At which biaxial strain in the (001) plane does the density of Re2MoSe4 (P1) come to 8.778 g/cm³, within 0.030 g/cm³? Calculations with PBEsol in VASP 6.6.1 are used to answer this. Runs can be performed at -1.6, -0.8, 0, +0.8 and +1.6 %, and at no other setting.

The search starts at 0 %, with a result of 8.994 g/cm³. It is known that stretching a crystal usually lowers its density. As the value was too high, the search moved to +1.6 %, and the result was 8.726 g/cm³.

The runs at 0 % and +1.6 % enclose the target, so the next run is placed at +0.8 %, yielding 8.860 g/cm³. The target of 8.778 g/cm³ falls between the results for +0.8 % and +1.6 %, which are neighbouring settings. Both results miss it by more than the tolerance. The nearest is +1.6 %, which gives 8.726 g/cm³. On a straight line between the two, the target corresponds to roughly +1.29 %.